# Picking one of the crystals that contain gallium by its estimated Vickers hardness

We search 15 crystals that contain gallium for an estimated Vickers hardness of 13.2 GPa. The tolerance is 0.5 GPa. Candidates are calculated one at a time with PET-MAD-S 1.6 in UPET. The following table lists the formation energy of the candidates. All values come from earlier calculations.

<table>
<tr><th>candidate</th><th>structure</th><th>formation energy (eV/atom)</th></tr>
<tr><td>GaIn3Sb3As</td><td>Pmm2</td><td>−0.243</td></tr>
<tr><td>GaB2P3</td><td>I-4m2</td><td>−0.327</td></tr>
<tr><td>Al2GaBN4</td><td>I-42m</td><td>−1.164</td></tr>
<tr><td>AlGa4As4N</td><td>R3m</td><td>−0.364</td></tr>
<tr><td>GaAlSb2</td><td>P3m1</td><td>−0.236</td></tr>
<tr><td>Al2GaSbP2</td><td>P3m1</td><td>−0.486</td></tr>
<tr><td>Ga4In4Sb7As</td><td>Pm</td><td>−0.217</td></tr>
<tr><td>Ga5SbAs3P</td><td>Cm</td><td>−0.395</td></tr>
<tr><td>Al5GaSb5As</td><td>Pmm2</td><td>−0.301</td></tr>
<tr><td>Ga5In3P8</td><td>P3m1</td><td>−0.423</td></tr>
<tr><td>Al3GaSb4</td><td>Pm</td><td>−0.245</td></tr>
<tr><td>Ga2InAs3</td><td>I-4m2</td><td>−0.405</td></tr>
<tr><td>AlGa3Sb2As2</td><td>Pmm2</td><td>−0.338</td></tr>
<tr><td>GaAlP2</td><td>P3m1</td><td>−0.622</td></tr>
<tr><td>Ga3InAs4</td><td>P-43m</td><td>−0.409</td></tr>
</table>

For crystals that contain gallium, formation energy and estimated Vickers hardness tend to move in opposite directions. A higher formation energy mostly means a lower estimated Vickers hardness. This trend steers the search.

The search begins with GaAlSb2, which gives 4.4 GPa. Below the target, so we move to a lower formation energy. GaAlP2 (−0.622 eV/atom) yields 7.4 GPa. The last result is too low. So the next candidate has a lower formation energy: Al2GaBN4, at −1.164 eV/atom. It gives 22.8 GPa. The search ends here without a match. From the results so far and the rule that guided the search, the wanted crystal should have a formation energy between −1.164 eV/atom and −0.622 eV/atom. None of the untried candidates has a formation energy in that range. The closest result was that of GaAlP2, at 7.4 GPa.